# Picking one of the crystals of space group P6_3/mmc by its mean nearest-neighbour distance

Out of 11 crystals of space group P6_3/mmc, which has a mean nearest-neighbour distance of 2.599 Å, within 0.020 Å? I computed candidates one after another with PBEsol in the unnamed plane-wave code.

Each candidate's mean atomic mass is known in advance:

| candidate | mean atomic mass (u) |
|---|---|
| AlInO3 | 37.96 |
| Zr2AlN | 55.86 |
| Ti2AlN | 34.18 |
| Hf2AlN | 99.49 |
| SrCuAs | 75.36 |
| Ni3As | 62.75 |
| CsCaBr3 | 82.54 |
| ZrNb2C | 72.26 |
| SrHfO3 | 62.82 |
| Zn2Ag | 79.54 |
| AlCuSe2 | 62.12 |

The choice uses a trend from earlier results for crystals of space group P6_3/mmc: where the mean atomic mass is higher, the mean nearest-neighbour distance is mostly larger too.

The first candidate is AlCuSe2, with a mean nearest-neighbour distance of 2.316 Å.

Too low. A higher mean atomic mass should help, so the next candidate is Zn2Ag, with a mean atomic mass of 79.54 u. It gives 2.594 Å.

This crystal fits, so the search stops.